Tuning the in-plane stress of MgZnO2 (Pmma) through the biaxial strain in the (100) plane

The aim is to find the biaxial strain in the (100) plane at which the in-plane stress of MgZnO2 (Pmma) equals −2.5 GPa to within 0.5 GPa. I use PBE+D3(BJ) calculations carried out with GPAW. Only the settings -2, -1, +1 and +2 % could be computed, so the answer has to be chosen from among them.

My first run, at −2 %, gives −5.7 GPa.

At this point my result was too low. It is known that more stretching needs more tensile stress, so the next setting I chose was +1 %, and it yielded 2.3 GPa.

A linear estimate from the last two points gives about −0.8 %. I therefore run at −1 %, the nearest available setting, and get −2.7 GPa.

This matches the target of −2.5 GPa within the tolerance, so I stopped the search after three runs.